This search asks which of 12 germanium-doped crystals that contain oxygen reaches a substitution energy of 3.7 eV, within 0.2 eV. The substitution energy is computed for a single candidate at each step, with MACE-MPA-0 in MACE 0.3.16.

The table below lists the change in volume per atom for every candidate, taken from earlier calculations.

| candidate | crystal structure | defect | change in volume (%) |
|---|---|---|---|
| KNbO3 | Amm2 | Ge-doped, cell of 40 atoms | −2.57 |
| SnSiO4 | P-42_1m | Ge-doped, cell of 24 atoms | −3.06 |
| La2O3 | P-3m1 | Ge-doped, cell of 30 atoms | 4.77 |
| SrBi2O6 | P-31m | Ge-doped, cell of 27 atoms | −3.97 |
| LaBiTeO2 | I4mm | Ge-doped, cell of 25 atoms | 1.85 |
| SiCO4 | C222_1 | Ge-doped, cell of 24 atoms | 2.13 |
| Sc2GaInO6 | R3 | Ge-doped, cell of 40 atoms | −1.89 |
| CaSiSnO5 | C2/c | Ge-doped, cell of 32 atoms | 1.24 |
| HfSiSn2O8 | C2/m | Ge-doped, cell of 36 atoms | −2.11 |
| MgAlInO4 | R3m | Ge-doped, cell of 28 atoms | 2.15 |
| LaAlO3 | I4/mcm | Ge-doped, cell of 40 atoms | 0.34 |
| ScAl2InO6 | R3 | Ge-doped, cell of 40 atoms | 0.53 |

Among germanium-doped crystals that contain oxygen, a larger change in volume per atom has mostly gone with a higher substitution energy in earlier results, which helps us decide what to try.

The search begins with Ge-doped CaSiSnO5, which gives 3.4 eV. The value falls short, so we look for a larger change in volume per atom. Ge-doped LaBiTeO2 has 1.85 % and gives 0.4 eV. With Ge-doped LaBiTeO2, the result went the wrong way, so the change in volume per atom clearly is not the whole story. We keep searching. With the result below the target, the next choice is Ge-doped La2O3, which has a larger change in volume per atom of 4.77 %. Its result is 7.0 eV. That is too high, so the next candidate should have a smaller change in volume per atom: Ge-doped SiCO4, with 2.13 %. It gives 3.6 eV. That meets the target of 3.7 eV, and this crystal is the one we were after.